At which biaxial strain in the (11-20) plane does the maximum zone-centre phonon frequency without LO shift of Mg2TeS (P3m1) come to 352.4 cm⁻¹, within 1.0 cm⁻¹? Calculations with PBEsol in VASP 6.6.1 answer this. Only the settings -2, -1, 0, +1 and +2 % are available for this search.

The initial setting is -1 %, and the result is 349.0 cm⁻¹. Too low so far. Since one run cannot show the direction, the search tries -2 % next, which gives 352.9 cm⁻¹. This meets the target: -2 % gives 352.9 cm⁻¹, after two runs.